The task is to determine the biaxial strain in the (100) plane that brings the volume per atom of Ta2WMoSi8 (Cmm2) to 13.72 Å³ ± 0.04 Å³, by calculations with PBE in VASP 6.6.1. The accessible settings are limited to -3, -2, -1 and 0 %.

Run one is made at -1 % and gives 13.95 Å³. It is established that stretching a crystal usually gives it more volume. With the value so far too high, the search continues at -2 %. The result is 13.72 Å³. The target was 13.72 Å³. This result is within the tolerance, so no further run is needed.